Among 9 crystals that contain hafnium, which one has an effective hole mass of 0.579 mₑ, within 0.040 mₑ? PBE+D3(BJ) calculations in VASP are run for one candidate at a time. The table below gives the minimum direct gap of every candidate. These values come from earlier calculations.

| candidate | structure | minimum direct gap (eV) |
|---|---|---|
| HfPt2S6 | C2/m | 1.07 |
| HfTi2GeO8 | Pmm2 | 2.29 |
| Hf4Se5S3 | Cm | 0.39 |
| ZrHf2S6 | R-3 | 1.47 |
| HfSn4Se2S8 | P3m1 | 1.11 |
| ZrHfSeS3 | Pm | 0.77 |
| HfSeS | P2_1/m | 0.74 |
| ZrHfS4 | C2/m | 0.73 |
| ZrHfSi2O8 | Amm2 | 3.03 |

Among crystals that contain hafnium, those with a larger minimum direct gap mostly have a larger effective hole mass. The search uses this.

First candidate: ZrHf2S6, with 0.641 mₑ. Too high. Next is a crystal with a smaller minimum direct gap, HfSn4Se2S8 at 1.11 eV. Result: 0.552 mₑ. That matches 0.579 mₑ. Search done after two runs.